Target: a mean nearest-neighbour distance of 2.7971 Å, within 0.0300 Å, among 13 crystals that contain hafnium. Calculations are HSE06 in VASP, one candidate per run. Candidates with their mean atomic mass, known in advance:

```
candidate    structure  mean atomic mass (u)
HfTi3Se8            P1                  79.5
HfPd3       Cu3Au type                 124.4
Hf3PbO8           Immm                  72.6
Sr2HfSe4        I4/mmm                  95.7
BaHfN2          P4/nmm                  86.0
HfS2            Pca2_1                  80.9
HfPbN2          P4/nmm                 103.4
HfSiS4        I4_1/amd                  55.8
Zr2Hf2SeS7          Cm                  70.2
HfPb3O8           Immm                  77.3
SrHfN2            R-3m                  73.5
ZrHfO4          I4_1/a                  55.6
Zr2HfSiC4         P3m1                  54.6
```

I go by a trend among crystals that contain hafnium: a higher mean atomic mass usually comes with a larger mean nearest-neighbour distance. First run: HfPb3O8, with a mean nearest-neighbour distance of 2.1062 Å. Below target. Next candidate: HfPd3, mean atomic mass 124.4 u, which is higher. It gives 2.8101 Å. This is within tolerance, so the search ends here after two runs.